## Band gap of Mg2SiO4 (P-3m1) as a function of strain along [0001] under uniaxial stress

Target: a band gap of 4.69 eV within 0.01 eV for Mg2SiO4 (P-3m1). Variable: strain along [0001] under uniaxial stress. Calculations: PBE+D3(BJ), SIESTA. The crystal structures were relaxed beforehand with PBEsol. Runs can be made only at -1, 0, +1 and +2 %.

At +2 %, the first run gives 4.61 eV. The starting setting was at one end of the range, and it fell short. Hence only settings on the opposite side are left, and +1 % is tried next, giving 4.69 eV. This is within the tolerance, and the search ends.